# Search for the strain along [100] under uniaxial stress that gives SiGe (Cm) a target mean nearest-neighbour distance

At which strain along [100] under uniaxial stress does SiGe (Cm) have a mean nearest-neighbour distance of 2.3833 Å? A deviation of up to 0.0010 Å is accepted. The search uses PET-OMat-S calculations run in UPET 0.3.1. Only the settings -3, -1.5, 0, +1.5 and +3 % are available for runs.

The first run is made at 0 %. It gives 2.4007 Å.

The last result was too high. It follows from physics that stretching a crystal usually moves its atoms apart. The search accordingly proceeds to -3 %. The run gives 2.3833 Å.

The target of 2.3833 Å is met within the tolerance. The search stops here.